At which biaxial strain in the (001) plane the volume per atom of CaCu2O3 (Pmmn) reaches 12.02 Å³, within 0.01 Å³, is determined below by a series of PBEsol calculations in the unnamed plane-wave code. The available runs are restricted to the settings -1, -0.5, 0, +0.5 and +1 %.

The first run, at +0.5 %, gives 12.15 Å³.

It is known that stretching a crystal usually gives it more volume. With the present value too high, the appropriate next setting is -0.5 %, and it gives 12.06 Å³.

A straight line through the last two runs reaches the target at about -0.94 %. The nearest available setting is -1 %, which gives 12.02 Å³.

This meets the target within the tolerance, and the search is concluded.

The runs described above are listed below in the order in which they were performed.

```json
[
  {"strain (%)": 0.5, "volume per atom (Å³)": 12.15},
  {"strain (%)": -0.5, "volume per atom (Å³)": 12.06},
  {"strain (%)": -1, "volume per atom (Å³)": 12.02}
]
```